The task is to find which of 15 crystals that contain titanium has a formation energy of -3.066 eV/atom, within 0.100 eV/atom. The formation energy is calculated for one candidate at a time, with PBE in Quantum ESPRESSO 7.5.

For each candidate, the mean nearest-neighbour distance is already known from previous calculations. The table collects these values.

```
candidate          mean nearest-neighbour distance (Å)
Sr2HfTiO6 (Amm2)                                2.0778
SrCaTiSnO6 (I-4)                                2.0929
TiSnO2 (P-6)                                    2.1181
Ti4W2CN (P-3m1)                                 2.2906
TiTaNbC3 (I4mm)                                 2.1791
MgTiCu2O4 (C2/m)                                1.8869
Ti7Al4Ru3 (P4mm)                                2.7104
TiO2 (P3_121)                                   1.8204
TiSi2 (fluorite)                                2.5753
TiAl3N4 (Pm-3m)                                 2.0697
Hf3TiSi8 (C222)                                 2.6077
CaTi2PbSO5 (Amm2)                               2.0300
Ti3Nb (I4/mmm)                                  2.8175
TiPdGe (P4/nmm)                                 2.6106
Ti3CN2 (Immm)                                   2.1285
```

The choice of candidates is guided by earlier results. For crystals that contain titanium, those with a larger mean nearest-neighbour distance mostly have a higher formation energy.

Candidate 1 is CaTi2PbSO5, with a formation energy of -2.451 eV/atom. Too high a value calls for a smaller mean nearest-neighbour distance. The next candidate is MgTiCu2O4, at 1.8869 Å. The result is -1.979 eV/atom. For MgTiCu2O4, the value went the wrong way. The mean nearest-neighbour distance alone does not decide the outcome. The search continues. Since the value is too high, a crystal with a smaller mean nearest-neighbour distance is chosen next. This is TiO2, with 1.8204 Å, and it gives -3.024 eV/atom. The target of -3.066 eV/atom is reached within the tolerance. This crystal is the answer, found after three runs.